## Finding a crystal with a given band gap among crystals of two elements

The aim is to find which of 9 crystals of two elements has a band gap of 1.982 eV, within 0.100 eV. The band gap is calculated with rSCAN in GPAW, one candidate at a time. The crystal structures used here had been relaxed beforehand with PBEsol. The mean atomic mass of each candidate is known beforehand and appears in the table below.

```
candidate    structure  mean atomic mass (u)
CuO        zinc blende                 39.77
CoPd           WC type                 82.68
ZnSe          wurtzite                 72.18
InN          rock salt                 64.41
BaGe              Cmcm                104.98
ZnTe          wurtzite                 96.49
GeO2            P3_221                 34.88
AgRu            P4/mmm                104.47
ZnS           wurtzite                 48.72
```

Previous work on crystals of two elements indicates that a higher mean atomic mass usually accompanies a smaller band gap. This relation helps decide which candidate to try next.

The first calculation, for GeO2, yields a band gap of 4.076 eV. As the result exceeds the target, we turn to a crystal with a higher mean atomic mass, namely ZnSe (72.18 u), which yields 1.985 eV. The result falls within the tolerance, so this crystal is the one sought, found after two runs.